This entry documents a search for the biaxial strain in the (0001) plane at which BN (wurtzite) attains a volume per atom of 5.90 Å³ (tolerance 0.01 Å³), using PBE in CP2K 2026.2. Results exist for the settings -0.75, 0, +0.75 and +1.5 % only. Intermediate settings were not computed.

The run at +1.5 %, the first of the series, gives 6.16 Å³. As stretching a crystal usually gives it more volume, and the value obtained so far was too high, the search continued with 0 %. The result was 5.98 Å³. On a straight line through the last two results, the target lies at approximately -0.67 %. At -0.75 %, the closest available setting, the value is 5.90 Å³. This is within the tolerance, and the search ends here.